V2O5 (Pmmn): the strain along [100] under uniaxial stress that gives a band gap of 1.26 eV within 0.01 eV is sought. Each run uses LDA in Quantum ESPRESSO 7.5. We can compute at -1, 0, +1 and +2 %, and at no setting in between.

The starting run, at +1 %, yields 1.24 eV.

Result too low, direction unknown. At 0 %: 1.30 eV. Result of the search: no setting fits. The neighbours 0 % and +1 % bracket 1.26 eV, but both lie outside the tolerance. Closest is +1 % with 1.24 eV. A straight line through both results crosses 1.26 eV at roughly +0.7 %.